Using PBE+D3(BJ) in SIESTA 5.4.2, we look through 13 crystals of four elements one by one for an effective hole mass of 1.1 mₑ, within 0.1 mₑ. For the structures, we used geometries relaxed with PBEsol. From previous calculations, the band gap of each candidate is as follows.

| candidate | structure | band gap (eV) |
|---|---|---|
| Al2GaIn2P5 | Cm | 1.2 |
| Al4Ga4AsP7 | P3m1 | 1.2 |
| Cs4Sn3PbCl12 | Im-3m | 0.9 |
| B3SbAsP | Cm | 0.7 |
| Mg2SiGeO6 | Cc | 3.6 |
| Si2GeSnO8 | Pm | 2.1 |
| AlGa2AsP2 | I-4m2 | 1.5 |
| Mg2Zn2OF6 | Pmmn | 4.1 |
| MgGa2GeN4 | I-4 | 2.0 |
| ZnCdSn2O6 | R3 | 1.3 |
| Al2GaIn2As5 | R3m | 0.4 |
| Cs4SnPb3Cl12 | Im-3m | 1.6 |
| AlB2AsP2 | I-4m2 | 0.6 |

In earlier work on crystals of four elements, the effective hole mass has generally been larger where the band gap is larger, so we pick candidates with that in mind.

We start with Al4Ga4AsP7, which gives 0.3 mₑ.

Since the value is too low, a crystal with a larger band gap comes next. That is MgGa2GeN4, at 2.0 eV, and it yields 0.5 mₑ.

The value falls short of the target, which points to a larger band gap. The next candidate is Mg2SiGeO6, with 3.6 eV, giving 3.8 mₑ.

The linear estimate from the last two results is a band gap of about 2.3 eV. The closest remaining candidate is Si2GeSnO8, at 2.1 eV, which gives 1.4 mₑ.

We have stopped the search here. The closest value we found was 1.4 mₑ, for Si2GeSnO8, whereas the results to date and the guiding rule put the band gap of the wanted crystal between 2.0 eV and 2.1 eV. None of the candidates not yet tried lies within that window.